Target: a minimum direct gap of 1.007 eV for AuBiCl4 (Cmmm), within 0.006 eV. The setting varied is pressure, and the minimum direct gap is calculated with revPBE+D3(BJ) using CP2K. Only the following settings can be checked: 0, 1.5, 3 and 6 GPa.

A first calculation at 0 GPa returns 0.931 eV. Run one was made at the end of the range and returned too low a value. That leaves settings on one side only. 1.5 GPa comes next and gives 0.991 eV. Since the last step moved toward the target without reaching it, the next run is at 6 GPa. Result: 1.043 eV. A straight line through the last two runs reaches the target at about 2.9 GPa. The nearest available setting is 3 GPa, which gives 1.006 eV. This lies within tolerance of the target of 1.007 eV, and the search ends after four runs.